Searching crystals of space group P3m1 that contain nitrogen for a given Young's modulus

The question is which of 10 crystals of space group P3m1 that contain nitrogen has a Young's modulus of 225.8 GPa, within 6.0 GPa. I calculated the Young's modulus with SevenNet-0 in SevenNet, one candidate at a time. Earlier calculations give the following volume per atom for the candidates:

| candidate | volume per atom (Å³) |
|---|---|
| Y3AlIn2N6 | 16.5 |
| YScAlN3 | 11.6 |
| Ta2VCN2 | 10.6 |
| ZnIn6SiN8 | 14.7 |
| HfCdN2 | 13.8 |
| AlGaInN3 | 12.8 |
| Al3AsN2 | 13.5 |
| HfNb2CN2 | 11.4 |
| HfTiNbN3 | 10.8 |
| NbMo2CN2 | 10.7 |

What helps here is that, in earlier results for crystals of space group P3m1 that contain nitrogen, a larger volume per atom has mostly come with a lower Young's modulus. So the volume per atom can guide which one to check.

The first candidate is Ta2VCN2, and its Young's modulus comes out at 248.5 GPa.

That's above the target. Next is HfNb2CN2, whose volume per atom is larger at 11.4 Å³, and it gives 263.1 GPa.

HfNb2CN2 went in the opposite direction to what the volume per atom suggested, so the volume per atom is only a rough guide. Since the result is above the target, I picked a crystal with a larger volume per atom, AlGaInN3 with 12.8 Å³, and got 195.7 GPa.

The linear estimate from the last two results is a volume per atom of about 12.2 Å³. YScAlN3 comes closest among those left, with 11.6 Å³, and gives 228.8 GPa.

This one meets the target of 225.8 GPa, so the search ends here after four runs.